The aim is a minimum direct gap of 0.66 eV, within 0.10 eV, among 8 crystals of two elements. Each candidate gets its own rev-vdW-DF2 calculation in CP2K. Candidates and their known mean atomic mass:

```
candidate    structure  mean atomic mass (u)
SiSn       zinc blende                    73
HgSe            P3_221                   140
HgTe            P3_221                   164
HfO2              Pbcn                    70
TiO2          P4_2/mnm                    27
CdF2          fluorite                    50
Nb2O5             Pmmn                    38
ZnS          NiAs type                    49
```

Previous data on crystals of two elements link a higher mean atomic mass to a smaller minimum direct gap in most cases, and that steers which candidate comes next.

1. The search starts with CdF2, whose minimum direct gap comes out at 3.38 eV.
2. Too high. Next is HgSe, which has a higher mean atomic mass (140 u), giving 0.60 eV.

Found it. This crystal meets the tolerance after two runs.